Screening crystals of the CsCl type by density of states near the Fermi level

The task is to find, among 10 crystals of the CsCl type, a crystal whose density of states near the Fermi level is 0.576 states/eV per atom within 0.030 states/eV per atom. The calculations use PBE+D3 in CP2K. They are done one candidate at a time. Previous calculations already give one property for each candidate. That property is the volume per atom. The table shows it.

```json
[
  {"candidate": "BaHg", "volume per atom (Å³)": 35.615},
  {"candidate": "LaHg", "volume per atom (Å³)": 29.028},
  {"candidate": "SrMg", "volume per atom (Å³)": 36.587},
  {"candidate": "LaAg", "volume per atom (Å³)": 27.702},
  {"candidate": "SrHg", "volume per atom (Å³)": 31.201},
  {"candidate": "LiAu", "volume per atom (Å³)": 14.044},
  {"candidate": "CaHg", "volume per atom (Å³)": 26.275},
  {"candidate": "InAg", "volume per atom (Å³)": 20.974},
  {"candidate": "InCu", "volume per atom (Å³)": 17.301},
  {"candidate": "PbBi", "volume per atom (Å³)": 31.966}
]
```

For crystals of the CsCl type, volume per atom and density of states near the Fermi level tend to rise together. A larger volume per atom mostly means a higher density of states near the Fermi level. This trend steers the search.

1. We calculate BaHg first. Its density of states near the Fermi level is 0.702 states/eV per atom.
2. We are above the target. We pick a crystal with a smaller volume per atom. That is PbBi, with 31.966 Å³, and it gives 0.598 states/eV per atom.

That crystal meets the target of 0.576 states/eV per atom. The search ends after two runs.